Identification of a crystal with a specified effective hole mass among crystals of three elements

This record covers a search among 12 crystals of three elements for an effective hole mass of 3.274 mₑ within 0.100 mₑ. The effective hole mass of each candidate was calculated individually, using PBEsol in CP2K. Values of minimum direct gap for all candidates, taken from previous calculations, were as follows.

```
candidate         structure  minimum direct gap (eV)
Al4GaAs5                I-4                    1.424
CrMoO6                 Amm2                    1.990
Ga4InP5                 R3m                    0.935
Mg2TiO4               I-42d                    4.122
ZrSiC2                 P3m1                    0.819
Al8As5P3                R3m                    1.978
K4CdP2                 R-3m                    0.951
ZrWO5                    Pm                    1.128
BaZrO3     cubic perovskite                    3.303
Mg4AsI5               P-62m                    1.094
MgMoO4             I4_1/amd                    3.716
BaMg2P2               P-3m1                    1.733
```

Earlier results for crystals of three elements showed that those with a larger minimum direct gap mostly had a larger effective hole mass. This trend was used to choose the next candidate.

The initial candidate, BaMg2P2, yielded an effective hole mass of 0.277 mₑ.

With the result too low, the search moved to a larger minimum direct gap: MgMoO4 (3.716 eV), which gave 4.303 mₑ.

By linear estimate, the target corresponded to a minimum direct gap of about 3.209 eV. BaZrO3 was the closest remaining match at 3.303 eV and gave 1.183 mₑ.

The search ended without a match. Based on the results so far and the rule that guided the search, the wanted crystal was expected to have a minimum direct gap between 3.303 eV and 3.716 eV, but none of the untried candidates fell in that range. The closest result was that of MgMoO4, at 4.303 mₑ.